The question is which of 15 films that contain tin reaches an ionisation energy of 4.94 eV, within 0.10 eV. Candidates are calculated one after another using PBE in GPAW.

Known mean nearest-neighbour distance of the candidates, taken from earlier calculations:

| candidate | crystal structure | film | mean nearest-neighbour distance (Å) |
|---|---|---|---|
| SnO2(010) | Pbcn | 8.7 Å | 2.023 |
| SnPbSe2(11-20) | R-3m | 8.7 Å | 2.814 |
| SrSnO3(001) | Pnma | 8.7 Å | 2.131 |
| Ge4SnTe4S(010) | Cm | 8.4 Å | 2.712 |
| SiSnC2(11-20) | P3m1 | 5.0 Å | 1.919 |
| Rb2SnF6(10-10) | P-3m1 | 5.4 Å | 2.211 |
| MgSnPb4S6(110) | P2/m | 10.8 Å | 2.692 |
| MgSnAs2(11-20) | R3m | 6.5 Å | 2.580 |
| Mg2Sn(111) | antifluorite | 15.7 Å | 2.903 |
| ZnSnAs2(11-20) | P3m1 | 4.2 Å | 2.476 |
| CdSn2Te2Se(010) | P2_1/m | 8.8 Å | 2.827 |
| Ge5SnC2(11-20) | – | 7 Å, Sn at the surface | 2.124 |
| Ge2SnTeSe2(11-20) | P3m1 | 4.1 Å | 2.674 |
| SnPbTe2(11-20) | R-3m | 4.6 Å | 2.993 |
| Sn2Sb2Se5(010) | Cm | 5.9 Å | 2.651 |

Earlier results for films that contain tin show that those with a larger mean nearest-neighbour distance mostly have a lower ionisation energy. This guides the choice.

A first calculation for SnO2(010) gives 7.26 eV.

That is too high, so the next candidate should have a larger mean nearest-neighbour distance: SnPbSe2(11-20), with 2.814 Å, which gives 4.56 eV.

A straight line through the last two results puts the target at a mean nearest-neighbour distance of about 2.703 Å. Of those left, Ge4SnTe4S(010) comes nearest (2.712 Å) and gives 4.81 eV.

Linear estimate from the last two results: a mean nearest-neighbour distance of about 2.659 Å. Next is Sn2Sb2Se5(010) (2.651 Å), the closest left, with 4.79 eV.

Against the rule of thumb, Sn2Sb2Se5(010) moved the result away from the target. So the mean nearest-neighbour distance is not the only factor. Searching on. Since the value is too low, MgSnAs2(11-20) is tried next for its smaller mean nearest-neighbour distance of 2.580 Å. It gives 5.01 eV.

That matches the target of 4.94 eV within the tolerance. Search done after five runs.